Setting the biaxial strain in the (0001) plane to match a wanted elastic constant C33 for MgGeN2 (R-3m)

Goal of this workflow: an elastic constant C33 of 372 GPa (within 5 GPa) for MgGeN2 (R-3m), reached by adjusting the biaxial strain in the (0001) plane. Each run is a PBEsol calculation in Quantum ESPRESSO 7.5. Only the following settings are available for runs: -1.5, 0, +1.5 and +3 %.

Our first setting is 0 %, which gives 432 GPa. This is too high. To find out which way the value moves, we make a second run at -1.5 % and get 467 GPa. Going by a straight line through the two latest results, the target should be at roughly +2.6 %. So we take +3 %, the nearest available, and obtain 370 GPa. At +3 % we reach 370 GPa, so the target is met. In all, three runs were needed.